The question is simple: for which strain along [0001] under uniaxial stress does the density of Zn4Te3Se (R3m) come to 5.400 g/cm³, within a margin of 0.004 g/cm³? Calculations with PBE in VASP supply the answer. Any answer has to come from a short list, since runs are available at -1.5, -0.75, 0, +0.75 and +1.5 % and nowhere in between.

The first run, at 0 %, gives 5.357 g/cm³.

Because stretching a crystal usually lowers its density, a value that is too low points towards −1.5 %. Running that setting yields 5.400 g/cm³. The result is within the tolerance, so the search finishes after two runs.